Searching crystals of space group Cm that contain nitrogen for a given band gap

Which of 10 crystals of space group Cm that contain nitrogen has a band gap of 4.66 eV, within 0.09 eV? Candidates are calculated one at a time, using PBE0 in the unnamed code. The geometries are PBE-relaxed.

The mean atomic mass of all candidates is already at hand:

| candidate | mean atomic mass (u) |
|---|---|
| AlIn2BN4 | 40 |
| ScAlIn2N4 | 45 |
| Al3Ga2BN6 | 26 |
| Sc2Al2InN5 | 33 |
| Sc2Ga2InN5 | 41 |
| Sc2AlGaInN5 | 37 |
| Y2Al3BN6 | 29 |
| AlGaIn2N4 | 48 |
| Al3In2BN6 | 34 |
| YAlIn2N4 | 50 |

Earlier results cover crystals of space group Cm that contain nitrogen. In these, the band gap is mostly smaller where the mean atomic mass is higher. The search uses this as a guide.

The search starts with Sc2Al2InN5. The result is 3.60 eV. This undershoots. The search turns to Al3Ga2BN6, whose mean atomic mass is lower at 26 u. The result is 5.29 eV. Fitting a straight line to the last two points gives a mean atomic mass of about 29 u. Y2Al3BN6, at 29 u, is the nearest match left. It yields 4.00 eV. The target of 4.66 eV was not reached. The results point to a mean atomic mass between 26 u and 29 u for the wanted crystal. This follows from the rule that guided the search. No untried candidate has a mean atomic mass in that window. The best result was 5.29 eV, for Al3Ga2BN6.